# Setting the band gap of Cd2SeS (P3m1) by adjusting the strain along [0001] under uniaxial stress

Using PBE in GPAW, we look for the strain along [0001] under uniaxial stress that brings the band gap of Cd2SeS (P3m1) to 0.608 eV, within 0.005 eV. Any answer must be taken from the settings that can actually be run, which are -1.5, -0.75, 0, +0.75 and +1.5 %.

The first run, at 0 %, gives 0.665 eV. The value is too high, but one run alone does not tell us which way to move. A second run at -0.75 % gives 0.690 eV. On a straight line through the two most recent points, the target would be met at about +1.71 %. The closest available setting, +1.5 %, gives 0.608 eV. The result lies within the tolerance, which ends the search after three runs.